Our target is a volume per atom of 17.23 Å³ for WMoSeS3 (P3m1), within 0.03 Å³. We vary the biaxial strain in the (0001) plane and calculate each setting with PBE+D3(BJ) in GPAW. The answer has to come from a fixed set of settings, because runs are possible only at -2.25, -1.5, -0.75 and 0 %.

We start with 0 % and obtain 17.89 Å³. So far the result is too high. We know that stretching a crystal usually gives it more volume. This points us to -1.5 %, and the run there gives 17.44 Å³. We fit a straight line to the last two runs and read off about -2.20 %. The run at -2.25 %, nearest to that, gives 17.23 Å³. With this value inside the tolerance, the search is complete after three runs.